# Selecting among crystals that contain scandium by maximum zone-centre phonon frequency without LO shift

Goal: a maximum zone-centre phonon frequency without LO shift of 1120.37 cm⁻¹, within 20.00 cm⁻¹, among 10 crystals that contain scandium. Candidates are calculated singly with PBEsol in VASP 6.6.1. From earlier calculations, the candidates have the following mean nearest-neighbour distances:

| candidate | mean nearest-neighbour distance (Å) |
|---|---|
| Sc3InO (Pm-3m) | 2.381 |
| LuSc2BiO6 (P4/mmm) | 2.148 |
| ScAlGa2N4 (P-4m2) | 1.955 |
| Sc4GaN5 (I4/m) | 2.203 |
| Mg2ScTa (Pmm2) | 2.901 |
| KScTe2 (R-3m) | 3.058 |
| Y3ScP4 (Pm-3m) | 2.763 |
| YScGaN3 (I4mm) | 2.129 |
| ScSbO4 (I4_1/amd) | 1.926 |
| ScIn2BN4 (P3m1) | 1.915 |

The choice of candidate rests on a trend from earlier results for crystals that contain scandium. Those with a larger mean nearest-neighbour distance mostly show a lower maximum zone-centre phonon frequency without LO shift.

Starting with Sc3InO, the maximum zone-centre phonon frequency without LO shift comes out as 470.97 cm⁻¹. The value falls short of the target. A crystal with a smaller mean nearest-neighbour distance is next, ScSbO4 with 1.926 Å, and it gives 825.62 cm⁻¹. The result is too low. With a smaller mean nearest-neighbour distance of 1.915 Å, ScIn2BN4 is next and gives 1125.41 cm⁻¹. Its value matches the target of 1120.37 cm⁻¹ within the tolerance, so this is the crystal we were looking for.